To find where the in-plane stress of SiGe2Sn3N8 (Pm) comes to -2.6 GPa, within 0.5 GPa, we vary the biaxial strain in the (001) plane and calculate each setting with PBEsol in VASP. Only the settings -2, -1, +1 and +2 % are available for calculation.

Starting at -2 %, we get -4.6 GPa.

The current value is too low. It is known that more stretching needs more tensile stress, so the search shifts to -1 % and finds -2.3 GPa.

That meets the target of -2.6 GPa within the tolerance, so no further runs are needed.